### A search among crystals that contain zirconium for a prescribed band gap

Calculations with RPBE in GPAW are used to identify which of 13 crystals that contain zirconium has a band gap of 3.008 eV, within 0.100 eV. The candidates are treated one at a time. Prior to these calculations, all structures were relaxed with PBEsol.

The table below lists the candidates together with their mean atomic masses, which are already known.

```
candidate   structure  mean atomic mass (u)
ZrHf3S8         P-42m                 73.60
Zr7WN8          P-3m1                 58.40
ZrTiO4         P2_1/m                 33.85
ZrHfC2           R-3m                 73.43
Ba2ZrTiSe6      P-3m1                 88.76
LiScZr2O6       I-42m                 33.03
ZrHf3C2N2          Pm                 84.84
Zr2Ta3           R-3m                145.06
Mg2ZrTiO6          R3                 28.37
Zr3O           P6_322                 72.42
ZrSi2GeO8       I-4m2                 29.00
Zr2SnPbO6      P4/mmm                 60.44
KCaZrTaO6       F-43m                 44.73
```

For crystals that contain zirconium, earlier results indicate that the band gap is mostly smaller where the mean atomic mass is higher. The choice of the next candidate follows this.

The search begins with ZrHfC2, which gives 0.000 eV. Since the value is too low, a candidate with a lower mean atomic mass follows, namely Mg2ZrTiO6 with 28.37 u. The calculation gives 3.936 eV. A straight line through the last two results puts the target at a mean atomic mass of about 38.99 u. ZrTiO4 comes nearest among those left, at 33.85 u. It gives 2.949 eV. The result matches the target of 3.008 eV, so this is the crystal that was looked for.